### Volume per atom of GaInN2 (P3m1) as a function of biaxial strain in the (0001) plane, and where it meets the target

The question here is at which biaxial strain in the (0001) plane the volume per atom of GaInN2 (P3m1) reaches 13.42 Å³, within 0.04 Å³. I answered it with PBEsol calculations in VASP. I should say that runs are possible at -2.4, -1.2, 0, +1.2 and +2.4 % and at nothing in between.

Starting at −1.2 %, the result was 13.17 Å³.

Up to now the value is too low. It is known that stretching a crystal usually gives it more volume. Following that, the search moves on to 0 %, where the result is 13.40 Å³. That meets the target within the tolerance, so there was no need to go further. In all, the search used two runs.